The task is to find, among 14 crystals of four elements, one with a formation energy of -1.63 eV/atom to within 0.10 eV/atom. I run LDA in the unnamed plane-wave code for one candidate after another. Below, each candidate is listed with its mean atomic mass, which I already have.

\begin{tabular}{lr}
\hline
candidate & mean atomic mass (u) \\
\hline
Pd4PtRuSi6 (I-42m) & 74.2 \\
ZnCd3Te2Se2 (Cmm2) & 102.0 \\
Re3MoTe4S4 (R3m) & 107.8 \\
LuSc2BiO6 (P4/mmm) & 57.0 \\
Y2ScGaN4 (R-3m) & 43.6 \\
Fe2Ni5PdPt4 (Pmm2) & 107.7 \\
TiTa2VO8 (Cm) & 49.1 \\
HfWCN (P31m) & 97.1 \\
Zn5CdS3O3 (P3m1) & 48.6 \\
SrVNiAs2 (I-4m2) & 69.4 \\
Rb2TaNbO6 (P4/mmm) & 54.1 \\
BaCaHf2O6 (P4mm) & 63.0 \\
SrGdCuO4 (I4mm) & 53.2 \\
TaSn2BiO6 (I4/m) & 72.3 \\
\hline
\end{tabular}

Among crystals of four elements, a higher mean atomic mass has mostly gone with a higher formation energy in earlier results, and this guides my choice. The search begins with Zn5CdS3O3. Its formation energy is -1.10 eV/atom. Too high, so I move to a lower mean atomic mass and pick Y2ScGaN4 (43.6 u). The result is -1.60 eV/atom. This is the crystal I was looking for, so the search ends here.